We seek the biaxial strain in the (010) plane at which GaInO3 (C2/m) has a band gap of 1.389 eV, to within 0.020 eV. The answer comes from PBEsol calculations run in VASP. No settings other than 0, +1.5, +3 and +4.5 % can be run.

The first setting tried is +1.5 %. It gives 1.512 eV. This value is too high. One run does not show which way to move, so a second run is made at 0 %. It gives 1.601 eV. Drawing a straight line through the two latest points places the target near +3.6 %. The run is made at +3 %, the nearest available setting, and gives 1.388 eV. This result is within the tolerance. No further run is needed.

Table 1 gathers the runs described in this section. Each row corresponds to one run, in the order performed.

<table>
<tr><th>strain (%)</th><th>band gap (eV)</th></tr>
<tr><td>1.5</td><td>1.512</td></tr>
<tr><td>0</td><td>1.601</td></tr>
<tr><td>3</td><td>1.388</td></tr>
</table>